Calculations with LDA in VASP show at which strain along [110] under uniaxial stress the uniaxial stress of SiO2 (rutile) comes to -12.95 GPa, within 1.00 GPa. The calculations can be done at -2, -1, +1 and +2 % only.

At -1 %, the first run yields -6.40 GPa. The current result is too high. Because more stretching needs more tensile stress, the search turned to -2 %, which gave -13.33 GPa.

This is within the tolerance, and the search ends. The runs suggest, by interpolation, that -12.95 GPa is reached exactly at about -1.95 %.